Target: lattice parameter c of Si2SnC (R3m) at 18.055 Å ± 0.030 Å. Variable: share of Sn replaced by Ge. Method MACE-MPA-0, program MACE 0.3.16. Runs are available only at 0, 33.3, 66.7 and 100 %.

Start at 100 %. Result: 17.944 Å. Result of the first run is below the target. That run already sat at the limit of the range, so the search can only move one way. 33.3 % gives 18.212 Å.

Estimate by straight line: 72 %. Next run at 66.7 %: 18.065 Å. This is within the tolerance around the target of 18.055 Å, so the search ends here after three runs.